This part looks for a crystal among 10 crystals of space group R3m that contain bismuth whose mean nearest-neighbour distance is 2.851 Å, with a tolerance of 0.010 Å. Candidates are calculated one after the other with PET-OMAD-S, using UPET 0.3.1.

Before the search starts, the mean atomic mass of each candidate is known. The values are given below.

<table>
<tr><th>candidate</th><th>mean atomic mass (u)</th></tr>
<tr><td>Ga4CdBi4S</td><td>125.93</td></tr>
<tr><td>Ga4In4Bi4SbAs3</td><td>120.04</td></tr>
<tr><td>Lu2Pt2BiSb</td><td>178.47</td></tr>
<tr><td>In2BiP</td><td>117.40</td></tr>
<tr><td>LuScBiSb</td><td>137.67</td></tr>
<tr><td>In3Au2Bi</td><td>157.90</td></tr>
<tr><td>SrZrPd2Bi2</td><td>134.94</td></tr>
<tr><td>NaBiTe2</td><td>121.79</td></tr>
<tr><td>ZnSiBiAs</td><td>94.34</td></tr>
<tr><td>MgGeBiP</td><td>84.22</td></tr>
</table>

The choice of candidates was guided by a trend seen in earlier results for crystals of space group R3m that contain bismuth: those with a higher mean atomic mass mostly have a larger mean nearest-neighbour distance.

Starting with MgGeBiP, the mean nearest-neighbour distance comes out as 2.585 Å.

The result lies below the target, so SrZrPd2Bi2 is tried next, as its mean atomic mass is higher (134.94 u). It gives 2.774 Å.

The last two results give a straight line. The target lies at a mean atomic mass of about 155.60 u. Of the candidates left, In3Au2Bi is closest (157.90 u). It gives 2.848 Å.

Since this lies within the tolerance, this crystal is the one being searched for.